Finding the biaxial strain in the (010) plane that gives W6Mo (Fmmm) a chosen strain normal to the plane

For W6Mo (Fmmm), we search for the biaxial strain in the (010) plane at which the strain normal to the plane equals 1.69 % within 0.20 %. All runs use PBEsol in VASP. The set of possible settings consists of -2, -1, +1 and +2 % and nothing in between.

We start at -1 % and obtain 0.85 %. The current result is too low. We use the fact that a crystal that is stretched in a plane usually gets thinner across it and choose -2 % as the next setting. This run gives 1.72 %. This matches the target 1.69 % within the tolerance, so no further run is needed. The search uses two runs.